## Which of the crystals of space group P3m1 has the transverse speed of sound we want?

Among 8 crystals of space group P3m1, we want one whose transverse speed of sound comes to 2.321 km/s, within 0.060 km/s. The calculations use SevenNet-0+D3(BJ) in SevenNet 0.13.0, one candidate at a time.

The table below lists the volume per atom for each candidate, taken from earlier calculations.

| candidate | volume per atom (Å³) |
|---|---|
| Y3ScAl4In4N12 | 11.6 |
| Zn4TeSeS2 | 22.4 |
| YScAlN3 | 11.3 |
| YScInN3 | 12.7 |
| YScGaN3 | 11.7 |
| MgHgTe2 | 34.1 |
| MgZnCd2O4 | 14.2 |
| YSc3Al4In4N12 | 11.1 |

Here is a helpful pattern from earlier results: among crystals of space group P3m1, the transverse speed of sound mostly falls as the volume per atom rises. So we let the volume per atom guide our choice.

1. We begin with MgHgTe2, and the result is 1.223 km/s.
2. The value is below the target. We move to a smaller volume per atom and pick Zn4TeSeS2, with 22.4 Å³, which gives 1.982 km/s.
3. We are below the target, which points to a smaller volume per atom. The next candidate is MgZnCd2O4, with a volume per atom of 14.2 Å³, and it gives 2.145 km/s.
4. Since the result is too low, the next candidate should have a smaller volume per atom. We take YScInN3 (12.7 Å³) and get 3.523 km/s.

Here the search comes to an end without a hit. To see why, look at the range: based on what we have computed and the rule behind the search, the volume per atom should sit between 12.7 Å³ and 14.2 Å³. Every candidate still left lies outside it. Of the crystals we did compute, MgZnCd2O4 came closest, with 2.145 km/s.